The aim was to find the biaxial strain in the (001) plane for which the minimum direct gap of In2ICl (Amm2) equals 2.29 eV within 0.01 eV. All runs used GLLB-SC in GPAW. All structures used here were relaxed beforehand with rVV10. Calculations are available only at the following settings: 0, +1.2, +2.4 and +3.6 %.

We began at 0 %, which yields 2.12 eV.

The first run used the extreme setting and returned a value that was too low. This left settings on a single side of it, of which +2.4 % was tried next. The result was 2.29 eV. With the target of 2.29 eV reproduced within the tolerance, the search is complete.